Here the pressure is varied until the density of SrZrAl2O6 (R32) lies within 0.01 g/cm³ of 5.55 g/cm³. Every run uses rigid-ion Morse and the program LAMMPS. The calculations can be carried out only at the following settings: 0, 3, 6 and 12 GPa.

The first run, at 0 GPa, gives 5.25 g/cm³. Our value is too low at this stage. Since pressure raises the density, the next setting to try is 6 GPa, and it gives 5.41 g/cm³. A straight line through the last two runs reaches the target at about 11.2 GPa. The nearest available setting is 12 GPa, which gives 5.55 g/cm³. This meets the target of 5.55 g/cm³ within the tolerance, and the search ends after three runs.